Adjustment of the biaxial strain in the (110) plane to reach a chosen minimum direct gap for GeSe2 (I-42d)

The aim here is to find the biaxial strain in the (110) plane at which GeSe2 (I-42d) has a minimum direct gap of 4.145 eV, within 0.004 eV, using MN15 calculations in VASP 6.6.1. Before these calculations, all structures had been relaxed with r2SCAN. The permitted settings are fixed at -3, -1.5, 0, +1.5 and +3 %, and no other values can be requested.

At +1.5 %, the initial run yields 4.107 eV. This is too low, and one run does not show which way to go, so a second run is made at -1.5 %. It gives 4.153 eV. The runs at -1.5 % and +1.5 % fall on either side of the target. A run at 0 %, which lies between them, yields 4.131 eV. Neither -1.5 % nor 0 % gives a result within the tolerance, although the target of 4.145 eV lies between their values and no setting exists between them. The best available is -1.5 % with 4.153 eV. By straight-line interpolation, the target would be reached at about -1.0 %.